# Screening of elemental crystals for a target Debye temperature

Question: which of 12 elemental crystals has a Debye temperature of 178.10 K, within 20.00 K? The Debye temperature is calculated with rVV10 in VASP, one candidate at a time. The candidates and their volume per atom, taken from earlier calculations:

\begin{tabular}{lr}
\hline
candidate & volume per atom (Å³) \\
\hline
Tc (fcc) & 14.875 \\
Ag (fcc) & 18.148 \\
C (diamond) & 5.754 \\
Si (diamond) & 20.628 \\
Ni (fcc) & 11.067 \\
Al (fcc) & 16.363 \\
Au (fcc) & 18.665 \\
Cu (fcc) & 12.178 \\
Re (fcc) & 15.423 \\
Pd (fcc) & 15.764 \\
Pt (fcc) & 16.276 \\
Sn (diamond) & 37.428 \\
\hline
\end{tabular}

Trend for elemental crystals from earlier results: larger volume per atom, mostly lower Debye temperature. The search follows this trend.

The search begins with C, for which the calculated Debye temperature is 2203.10 K. Since the result exceeds the target, the search turns to Sn, whose volume per atom is larger, at 37.428 Å³. Its result is 185.26 K. This meets the target within the tolerance, and the search among the crystals ends here.